**Searching crystals of space group R3 that contain oxygen for a given volume per atom**

Which of 13 crystals of space group R3 that contain oxygen has a volume per atom of 13.38 Å³, within 0.10 Å³? This is answered by calculating the volume per atom of one candidate at a time, with PBE in CP2K.

The search uses the mean atomic mass of each candidate, already known and given in this table.

```
candidate	mean atomic mass (u)
TiAl3O6	22.5
Al3Ga3WO12	35.0
ScAl3O6	22.2
ScIn3O6	48.5
LuAlGa2O6	43.7
MnBiO3	62.4
Mg2HfGeO6	39.6
LuScAlBiO6	55.2
ScGaBi2O6	62.9
Sc2AlGaO6	28.3
MgZnGe2O6	33.1
Zn2GePbO6	50.7
ScAl2BiO6	40.4
```

Within crystals of space group R3 that contain oxygen, previous results show a link between the two properties: a higher mean atomic mass mostly means a larger volume per atom. The next candidate is chosen with this in mind.

The search begins with MgZnGe2O6, which gives 10.41 Å³. Too low, so the next choice is MnBiO3, whose mean atomic mass is higher (62.4 u). The result is 12.79 Å³. The last result is too low, so a crystal with a higher mean atomic mass is next: ScGaBi2O6, whose mean atomic mass is 62.9 u. It gives 13.40 Å³. At 13.40 Å³, the value for ScGaBi2O6 is close enough to 13.38 Å³, and the search stops after three runs.